For MoTeS (R3m), we want to find the pressure at which the band gap comes to 0.296 eV, within 0.009 eV. We answer this with calculations using PBE+D3(BJ) in VASP. The settings available to us are limited to 0, 1, 2 and 4 GPa, so the search has to stay within these values.

As a starting point we choose 0 GPa, and the calculation gives 0.349 eV. A value that is too high at an extreme setting narrows the search a good deal: only the settings on one side are left. Following this, we move on to 1 GPa. The calculation gives 0.297 eV. We have reached 0.296 eV within the tolerance, and the search ends here.